We seek, among 12 crystals that contain lanthanum, a crystal with a maximum zone-centre phonon frequency without LO shift of 566 cm⁻¹ to within 20 cm⁻¹. Each candidate is calculated in turn with PBE, using the unnamed code.

The bulk modulus of each candidate is already known from earlier calculations and is listed in the following table.

```json
[
  {"candidate": "LaSiGe (I-4m2)", "bulk modulus (GPa)": 68.4},
  {"candidate": "La4BiSb (I4mm)", "bulk modulus (GPa)": 48.9},
  {"candidate": "La4InSi4Sn (P4/m)", "bulk modulus (GPa)": 61.7},
  {"candidate": "LaMgBiSb (P4/nmm)", "bulk modulus (GPa)": 46.9},
  {"candidate": "NaLaSO (P4/nmm)", "bulk modulus (GPa)": 57.4},
  {"candidate": "LaGaIn2O6 (R3)", "bulk modulus (GPa)": 133.2},
  {"candidate": "La2YScO6 (Pm)", "bulk modulus (GPa)": 57.6},
  {"candidate": "LaGaBi2O6 (R3)", "bulk modulus (GPa)": 91.5},
  {"candidate": "La2YAlO6 (Pm)", "bulk modulus (GPa)": 90.4},
  {"candidate": "NaLaTi2O6 (P4/mmm)", "bulk modulus (GPa)": 178.2},
  {"candidate": "LaY4N5 (R-3m)", "bulk modulus (GPa)": 149.9},
  {"candidate": "LaInCu2O4 (C2/m)", "bulk modulus (GPa)": 104.5}
]
```

The candidates are chosen with a rule drawn from earlier results for crystals that contain lanthanum, in which those with a higher bulk modulus have mostly shown a higher maximum zone-centre phonon frequency without LO shift.

Taking LaInCu2O4 as the first candidate, we obtain a maximum zone-centre phonon frequency without LO shift of 624 cm⁻¹.

To bring the result down, a crystal with a lower bulk modulus is chosen, namely LaGaBi2O6 at 91.5 GPa, and it yields 554 cm⁻¹.

This meets the target 566 cm⁻¹ within the tolerance, and the search among the crystals concludes after two runs.